# Search for the strain along [0001] under uniaxial stress at which Ga2In2AsN3 (P3m1) reaches a given uniaxial stress

Task: find the strain along [0001] under uniaxial stress at which the uniaxial stress of Ga2In2AsN3 (P3m1) reaches 1.5 GPa, within 0.3 GPa. Each run calculates the uniaxial stress with PET-OMAD-S in UPET. Each run must use one of the following settings: -1.6, -0.8, +0.8 and +1.6 %.

The search starts at +1.6 % with a result of 2.7 GPa. So far the value is too high. Given that more stretching needs more tensile stress, -0.8 % is run next and produces -1.2 GPa. Drawing a straight line through the last two runs puts the target at about +0.86 %. The run at +0.8 %, nearest to it, gives 1.4 GPa. The tolerance is met, which completes the search after three runs.

Each run from this workflow appears below, in the sequence in which it was made.

| strain (%) | uniaxial stress (GPa) |
|---|---|
| 1.6 | 2.7 |
| -0.8 | -1.2 |
| 0.8 | 1.4 |